# Finding the biaxial strain in the (100) plane that gives a target minimum direct gap for B2SbAs (P-4m2)

Calculations with rev-vdW-DF2 in VASP were used to find the biaxial strain in the (100) plane at which the minimum direct gap of B2SbAs (P-4m2) is 0.662 eV, within 0.020 eV. Only 0, +1, +2 and +3 % can be run, and nothing in between.

First run, at 0 %: 0.902 eV.

Too high at the extreme setting means the remaining settings are all on one side. The next run uses +2 % and returns 0.714 eV.

A straight-line estimate through the last two runs gives about +2.6 %. Running the nearest setting, +3 %, yields 0.605 eV.

The search ends without a setting inside the tolerance. 0.662 eV lies between the results of the neighbouring settings +2 % and +3 %. Of the two, +2 % is closer, with 0.714 eV. Drawing a straight line between both results gives about +2.5 % at the target.

For reference, here are the runs in the sequence they were done.

```
strain (%),minimum direct gap (eV)
0,0.902
2,0.714
3,0.605
```